**Biaxial strain in its plane as a means of setting the ionisation energy of ZnCl2 (single layer)**

Using VASP 6.6.1 and HSEsol, a series of runs was performed on ZnCl2 (single layer) to locate the biaxial strain in its plane at which its ionisation energy equals 8.810 eV within 0.007 eV. The geometries were taken from an earlier relaxation performed with PBEsol. Only the following settings can be computed: -0.75, 0, +0.75 and +1.5 %.

The first run, at 0 %, gives 8.761 eV. A second run at -0.75 % is needed to find the direction, since the value so far is too low. It returns 8.708 eV. From a linear estimate based on the last two runs, about +0.69 % is expected to give the target. The calculation is therefore run at +0.75 % and returns 8.809 eV. This value meets the target within the tolerance, and the search is therefore complete.